### Finding the biaxial strain in its plane that gives ReMoSeS3 (single layer) a chosen density of states near the Fermi level

The aim is to find the biaxial strain in its plane at which ReMoSeS3 (single layer) has a density of states near the Fermi level of 0.53 states/eV per atom, within 0.01 states/eV per atom. The runs use PBE in FLEUR MaX-R8.1. Calculations are available only at -1, -0.5, 0, +0.5 and +1 %.

A first calculation at +1 % yields 0.60 states/eV per atom. A result that is too high at an extreme setting leaves settings on one side only. The search therefore continued with 0 %. This run gave 0.55 states/eV per atom. By a linear estimate, the target lies at about -0.40 %. The run is made at -0.5 %, the nearest possible setting. It yields 0.53 states/eV per atom. This is close enough to the target. The search took three runs in all.